Search over pressure for BN (zinc blende), target volume per atom 5.71 Å³ within 0.01 Å³, using PET-MAD-S 1.6 in UPET 0.3.1. Choice of setting is restricted to 0, 4, 8, 12 and 16 GPa.

Run 1, at 12 GPa, gives 5.67 Å³. Value too low. Because pressure lowers the volume per atom, the search moves to 4 GPa. Result: 5.79 Å³. A straight line through the last two results points to about 9.3 GPa. 8 GPa is the nearest setting and gives 5.73 Å³. No setting meets the target. The target of 5.71 Å³ lies between the results for 8 GPa and 12 GPa, but neither is within tolerance. Closest is 8 GPa, with 5.73 Å³. A straight line between the two results reaches the target at about 9.3 GPa.